We search for the pressure that gives GaCuO2 (R-3m) a lattice parameter c of 17.11 Å within 0.01 Å. The lattice parameter c is calculated with PBEsol in VASP. Only the settings 0, 2.5, 5, 7.5 and 10 GPa are available for calculation.

The search starts at 10 GPa, which gives 17.02 Å.

The last result was too low. The relevant physical fact is that pressure usually shortens the lattice parameters. Accordingly, 5 GPa was chosen next. This run gave 17.08 Å.

From a straight line through the last two results, the target lies at about 2.5 GPa. The next run is at 2.5 GPa and gives 17.11 Å.

This is within the tolerance. The search is complete.